Goal: find the biaxial strain in the (0001) plane at which TaNbCN (P-6m2) has a volume per atom of 10.748 Å³ within 0.040 Å³, using PBEsol calculations in Quantum ESPRESSO. At settings other than -2, -1, 0, +1 and +2 %, no runs can be done.

A first calculation at 0 % returns 10.948 Å³. The value so far is too high. Since stretching a crystal usually gives it more volume, the next run moves to -1 %, which gives 10.766 Å³. The target of 10.748 Å³ is met within the tolerance, and the search is complete after two runs.